Question: which of these 12 crystals that contain scandium reaches a band gap of 0.69 eV, within 0.06 eV? We answer it with LDA in GPAW, one candidate per run.

For each candidate, the formation energy is known from earlier work. Here are the values.

| candidate | structure | formation energy (eV/atom) |
|---|---|---|
| ScAlInN3 | P3m1 | −1.1945 |
| ScGaCu2S4 | I-42m | −0.9736 |
| Sc3In2N5 | Immm | −1.3401 |
| ScInCu2O4 | C2/m | −1.9719 |
| ScNbB4 | P6/mmm | −0.9788 |
| LaSc2BiO6 | P-3m1 | −3.1804 |
| ScB2 | P6/mmm | −0.9219 |
| YSc3Pt4Sb4 | P-43m | −1.2189 |
| ScAlN2 | C2/m | −1.8698 |
| ScInAg2 | Heusler | −0.4007 |
| ScCoTeSe | P3m1 | −0.8486 |
| LaScO3 | P3m1 | −3.6774 |

We use a trend from earlier results. In crystals that contain scandium, a higher formation energy usually comes with a smaller band gap. The search begins with ScInAg2, which gives 0.00 eV. This is too low. So we pick a crystal with a lower formation energy: ScNbB4, with −0.9788 eV/atom. It gives 0.00 eV. The value is below the target. So the next crystal should have a lower formation energy. ScAlN2 has −1.8698 eV/atom, and it gives 0.72 eV. This value is close enough to 0.69 eV. We have found our crystal.